# Searching crystals of space group C2/m that contain oxygen for a given minimum direct gap

Among 9 crystals of space group C2/m that contain oxygen, the goal is a minimum direct gap of 0.940 eV, within 0.100 eV. Candidates are calculated individually with SCAN using VASP. All structures used here come from an earlier relaxation with PBEsol.

The table below lists the mean atomic mass of each candidate, which is known in advance.

```
candidate   mean atomic mass (u)
Mg4ZnO5                     24.3
Si3CO8                      18.7
AlIn2Cu3O6                  45.3
CdSnO3                      55.8
LaTaPb2O6                   83.0
LiNbO3                      29.6
HfSi3O8                     32.6
LaAgW2O8                    61.9
HfTi3O8                     37.5
```

To choose the next candidate, it helps that for crystals of space group C2/m that contain oxygen a higher mean atomic mass has mostly gone with a smaller minimum direct gap in earlier results.

I started with AlIn2Cu3O6, whose minimum direct gap comes out as 1.669 eV.

That is too high, so the next candidate should have a higher mean atomic mass: CdSnO3, with 55.8 u. It gives 0.916 eV.

With this result the crystal counts as a match for 0.940 eV, and no further candidates need to be checked.